For Ca3FeN3 (P6_3/m), the biaxial strain in the (0001) plane is sought at which the mean nearest-neighbour distance equals 2.064 Å to within 0.001 Å. The runs use SevenNet-0 in SevenNet. Calculations can be done at -0.5, 0, +0.5 and +1 % and at no other setting.

At 0 %, the first run gives 2.061 Å. It is known that stretching a crystal usually moves its atoms apart. With the current value too low, the search continues at +1 %, which yields 2.067 Å. A straight line through the last two runs reaches the target at about +0.50 %. The nearest setting available is +0.5 %, which gives 2.064 Å. This is within the tolerance, and the search ends.